Target: a volume per atom of 9.75 Å³ for ZnO2 (Pa-3), within 0.01 Å³, reached by adjusting the biaxial strain in the (110) plane. Each run is an r2SCAN calculation in the unnamed code. Only the settings -0.5, 0, +0.5 and +1 % can be used for runs.

A first run at 0 % gives 9.64 Å³. The value so far is too low. Since stretching a crystal usually gives it more volume, +1 % was run next. It gave 9.75 Å³. This is close enough to the target. The search was completed in two runs.